At which strain along [110] under uniaxial stress does the mean nearest-neighbour distance of W (bcc) reach 2.707 Å, within 0.001 Å? This is answered with LDA calculations in VASP. Calculations can be carried out only at the following settings: -1.5, -1, -0.5 and 0 %.

A first run at 0 % yields 2.715 Å. Because stretching a crystal usually moves its atoms apart, a value that is too high indicates which side to search next. The choice is −1 %, giving 2.700 Å. The last two runs, joined by a straight line, put the target near −0.53 %. −0.5 % is the closest available setting and gives 2.707 Å. That result lies within the tolerance, so the search stops here after three runs.